# Matching a target ionisation energy within a set of films with (100) faces that contain sulfur

Our question is which of 10 films with (100) faces that contain sulfur has an ionisation energy of 5.53 eV, allowing a tolerance of 0.08 eV. We calculate the ionisation energy with PBE in the unnamed code, one candidate after another.

The mean nearest-neighbour distance of each candidate is already known from earlier calculations, and the table below lists it.

| candidate | crystal structure | film | mean nearest-neighbour distance (Å) |
|---|---|---|---|
| Sr3Ca3Ti6S4O14(100) | – | 8 Å, S at the surface | 2.080 |
| ZnHg2TeS2(100) | Imm2 | 4.3 Å | 2.414 |
| Ti2SeS(100) | Imm2 | 6.7 Å | 2.467 |
| NaLuSeS(100) | I4_1md | 11.2 Å | 2.707 |
| ZrSO(100) | P4/nmm | 3.6 Å | 2.263 |
| Mg5TeSe3S(100) | Imm2 | 8.6 Å | 2.529 |
| Ga2TeS2(100) | I4_1md | 7.2 Å | 2.415 |
| SnPb4S5(100) | I4/mmm | 8.5 Å | 2.737 |
| BaLi2GeS4(100) | I-42m | 6.7 Å | 2.392 |
| Sc4Se2SO3(100) | C2 | 4.4 Å | 2.170 |

Earlier work on films with (100) faces that contain sulfur shows a trend that helps here, since a larger mean nearest-neighbour distance tends to come with a lower ionisation energy. Following this trend, we can pick the next candidate more sensibly. For BaLi2GeS4(100), the first candidate, the result is 6.14 eV. The result is too high. Following our rule, we turn to Mg5TeSe3S(100), which has a larger mean nearest-neighbour distance of 2.529 Å, and obtain 5.47 eV. This crystal therefore meets the target of 5.53 eV within the tolerance, and the search stops after two runs.